Calculations with HSE06@PBE in GPAW were used to find at which biaxial strain in the (0001) plane the band gap of ZrPCl (P3m1) came to 2.455 eV, within 0.010 eV. Before these calculations, all structures were relaxed with PBE+D3(BJ). No runs were possible at settings other than -1.6, -0.8, 0, +0.8 and +1.6 %.

The first run, at 0 %, gave 2.511 eV. Since the result was too high and a single run did not show the direction, +1.6 % was tried next. The value there was 2.616 eV. A linear estimate from the last two runs put the target at about -0.85 %, so the next run was at -0.8 %, the closest setting available. It gave 2.456 eV. That value was close enough to 2.455 eV, and the search stopped there, having taken three runs.